Finding the share of Al replaced by In at which Al3GaO6 (R3) reaches the wanted volume per atom

The task is to find the share of Al replaced by In at which Al3GaO6 (R3) has a volume per atom of 11.9 Å³, within 0.2 Å³. I use PBEsol calculations in ABINIT 10.8.3 for it. Keep in mind that the setup allows 0, 33.3, 66.7 and 100 % and nothing else.

The first run, at 66.7 %, gives 10.6 Å³. That is too low, and one run does not tell me which way to go, so I make a second run at 100 %. It gives 11.9 Å³. This meets the target 11.9 Å³ within the tolerance, so no further runs are needed.